Which of 10 crystals that contain strontium has a shear modulus of 111 GPa, within 3 GPa? The shear modulus is calculated with LDA in GPAW 26.7.0, one candidate at a time.

The following values of formation energy come from earlier calculations on the candidates.

| candidate | structure | formation energy (eV/atom) |
|---|---|---|
| SrCaFe4As4 | Cmmm | −0.6620 |
| SrGeO3 | cubic perovskite | −2.6105 |
| SrCu2Se2 | I4/mmm | −0.8546 |
| Sr2Hg | I4/mmm | −0.4500 |
| SrMgO2 | R-3m | −2.8658 |
| SrCaO2 | R-3m | −3.1681 |
| Sr2TiSnO6 | Fm-3m | −3.0565 |
| SrClF | P4/nmm | −3.5344 |
| Ba3SrLi4P4 | C2/m | −0.9842 |
| SrHfO3 | cubic perovskite | −3.6780 |

Earlier results for crystals that contain strontium show that those with a higher formation energy mostly have a lower shear modulus. This trend guides the choice of candidates, and it applies only to crystals that contain strontium.

A first calculation for Sr2TiSnO6 yields 107 GPa. The next candidate, SrCaO2, has a lower formation energy of −3.1681 eV/atom and gives 72 GPa. Contrary to the rule of thumb, SrCaO2 moves the result away from the target, which shows that the formation energy is not the only factor. The search continues. The next candidate, SrHfO3, has a lower formation energy of −3.6780 eV/atom and gives 109 GPa. This matches the target of 111 GPa within the tolerance, so the crystal is the one looked for.